## The biaxial strain in the (111) plane that gives InN (zinc blende) a chosen density

The task is to find the biaxial strain in the (111) plane that brings the density of InN (zinc blende) to 6.60 g/cm³, within 0.01 g/cm³. Each run uses PBE in GPAW 26.7.0. Only the settings 0, +1, +2 and +3 % are available for this search.

A first run at 0 % returns 6.69 g/cm³. The value so far is too high. Since stretching a crystal usually lowers its density, the search moves to +2 %, which gives 6.51 g/cm³.

A straight line through the two latest results meets the target near +1.0 %. The closest available setting is +1 %, which gives 6.60 g/cm³. This result is close enough to 6.60 g/cm³, and the search ends after three runs.